Which of the crystals of space group I4/mmm that contain molybdenum has the wanted volume per atom

One candidate at a time, PBEsol calculations in the unnamed code give the volume per atom of 13 crystals of space group I4/mmm that contain molybdenum until one reaches 16.0 Å³, within 0.2 Å³.

Each candidate comes with a known mean atomic mass, as follows:

\begin{tabular}{lr}
\hline
candidate & mean atomic mass (u) \\
\hline
MnCoNi4Pt2Mo8 & 94 \\
Ba2MoO4 & 62 \\
W4Mo3 & 146 \\
TiMo8 & 91 \\
Ti6TaCu4Mo & 68 \\
Ti2MoCN2 & 39 \\
TiMo2 & 80 \\
HfMo3N4 & 65 \\
Ta2Mo3 & 130 \\
WMo8 & 106 \\
TaMo2 & 124 \\
Mo2Pb3O7 & 77 \\
CrRe2MoO12 & 45 \\
\hline
\end{tabular}

Among crystals of space group I4/mmm that contain molybdenum, those with a higher mean atomic mass mostly have a larger volume per atom, according to earlier results. The choice follows that.

Starting with Ti6TaCu4Mo gives 14.7 Å³. Too low. A crystal with a higher mean atomic mass comes next: TiMo8, at 91 u. It gives 15.3 Å³. Linear estimate from the last two results: a mean atomic mass near 118 u. Of the remaining candidates, TaMo2, at 124 u, comes nearest. Result: 16.0 Å³. Done in three runs: this crystal is the one that was looked for.